We looked for the biaxial strain in the (001) plane that brings the density of FeNiSi2 (P2_1) to 6.365 g/cm³ (tolerance 0.020 g/cm³), calculating with PBE in VASP 6.6.1. We can carry out calculations at -4.5, -3, -1.5 and 0 %, and at no other settings.

Starting at -4.5 %, we obtain 6.689 g/cm³. Because stretching a crystal usually lowers its density, a result that is too high calls for a move towards -1.5 %. That run gives 6.489 g/cm³. A straight line through the last two runs reaches the target at about +0.4 %. The nearest available setting is 0 %, which gives 6.377 g/cm³. That falls within the tolerance, which ends the search after three runs.